Searching among crystals that contain tin for a given band gap

Calculations with TASK, carried out in GPAW for one candidate after another, are used to find which of 10 crystals that contain tin has a band gap of 2.541 eV within 0.100 eV. Relaxation of the crystal structures had been carried out with PBE before the present calculations. For every candidate the mean atomic mass is known in advance. The values are given below.

| candidate | structure | mean atomic mass (u) |
|---|---|---|
| ZnSnO3 | R3c | 46.42 |
| Si3SnO8 | C2/m | 27.58 |
| Ge3Sn2Te5 | Cm | 109.33 |
| CaHgSnSe3 | P-6 | 99.38 |
| GeSnO4 | Cmmm | 42.56 |
| SnPbO3 | cubic perovskite | 74.78 |
| SrCaSn2O6 | Fm-3m | 46.11 |
| SrCaSn2O6 | P4/mmm | 46.11 |
| HfSi2SnO8 | P-1 | 40.11 |
| Si5Ge5Sn2 | P3m1 | 61.75 |

For crystals that contain tin, earlier results link a higher mean atomic mass to a smaller band gap in most cases. The choice of the next candidate follows this rule. Calculated first, HfSi2SnO8 has a band gap of 4.200 eV. This is too high, so a crystal with a higher mean atomic mass comes next: SnPbO3, with 74.78 u. It gives 2.547 eV. With this result inside the tolerance, the search among the crystals stops here.